# Finding the biaxial strain in the (110) plane that gives MgC2 (rutile) the wanted band gap

This entry searches for the biaxial strain in the (110) plane at which the band gap of MgC2 (rutile) is 2.669 eV, allowing 0.010 eV. PBEsol calculations in GPAW supply the values. Before these calculations, all structures were relaxed with r2SCAN. For reference, the settings that can be run are -0.8, 0, +0.8 and +1.6 %. Values in between cannot be computed directly.

I start at 0 %, which gives 2.642 eV.

The value is too low, but one point does not show the direction. I try +1.6 % next, which gives 2.737 eV.

A linear estimate from the last two points puts the target near +0.45 %. I run at +0.8 %, the closest setting, and get 2.690 eV.

The available settings do not allow a result within the tolerance of the target. The two neighbours 0 % and +0.8 % bracket the target of 2.669 eV, but both miss it. The better of them is +0.8 %, with 2.690 eV. Drawing a straight line between their results, the target is reached at about +0.45 %.